Looking through crystals of the Cu3Au type for the right density

The task is to pick out, from 10 crystals of the Cu3Au type, one with a density of 2.333 g/cm³ within 0.300 g/cm³. The candidates are calculated singly with PBEsol+D3(BJ) in VASP.

Here is the mean atomic mass of each candidate, which we already know:

| candidate | mean atomic mass (u) |
|---|---|
| Hf3Au | 183.11 |
| YPt3 | 168.54 |
| In3Bi | 138.36 |
| ScRu3 | 87.04 |
| In3As | 104.85 |
| In3Sb | 116.55 |
| BaPb3 | 189.73 |
| SrMg3 | 40.13 |
| HfRu3 | 120.42 |
| InSb3 | 120.03 |

Earlier results for crystals of the Cu3Au type show that those with a higher mean atomic mass mostly have a higher density. We use this to guide the choice.

First up is In3As, with a density of 7.616 g/cm³.

To bring the value down to the target, we chose a crystal with a lower mean atomic mass, namely SrMg3 at 40.13 u. The result is 2.398 g/cm³.

That matches the target of 2.333 g/cm³, so this crystal is our answer and the search is done.